Identifying a crystal with a specified Debye temperature among crystals that contain bromine

Among 8 crystals that contain bromine, one with a Debye temperature of 141.66 K within 7.00 K is sought. Each candidate is calculated separately using PBE in GPAW. Values of the mean nearest-neighbour distance from earlier calculations are available for the candidates and are summarised below.

```
candidate                   mean nearest-neighbour distance (Å)
CsRbSn2Br6 (P4/mmm)                                       3.177
Rb2Na2PBr (P4mm)                                          3.116
Li4Br3Cl (Pm-3m)                                          2.715
Ag3I2Br (P-3m1)                                           3.016
K5Br2Cl3 (C2/m)                                           3.208
RbHgBr3 (cubic perovskite)                                3.059
Li2BrCl (P4/mmm)                                          2.664
Li4BrCl3 (Pm-3m)                                          2.622
```

Among crystals that contain bromine, a larger mean nearest-neighbour distance has mostly gone together with a lower Debye temperature in earlier results, and the choice was made accordingly.

The first candidate is Rb2Na2PBr, with a Debye temperature of 167.29 K. Too high a value calls for a larger mean nearest-neighbour distance. The next candidate, CsRbSn2Br6 with 3.177 Å, gives 143.35 K. Since the result agrees with 141.66 K, this crystal is the one that was looked for.